The density of Li2CdSnS4 (Pmn2_1) as a function of biaxial strain in the (010) plane, with a search for a target value

Here I determine, with SevenNet-0 calculations in SevenNet 0.13.0, the biaxial strain in the (010) plane at which Li2CdSnS4 (Pmn2_1) has a density of 3.198 g/cm³ within 0.008 g/cm³. Runs were possible only at -1.5, 0, +1.5 and +3 %, so the answer is limited to these settings.

The run at -1.5 % comes first and gives 3.356 g/cm³. The value so far is too high. Since stretching a crystal usually lowers its density, I moved to 0 %, which gave 3.302 g/cm³.

A linear estimate gives about +2.9 %. The nearest setting to that is +3 %, where the result is 3.194 g/cm³. This is within the tolerance, so I stopped after three runs.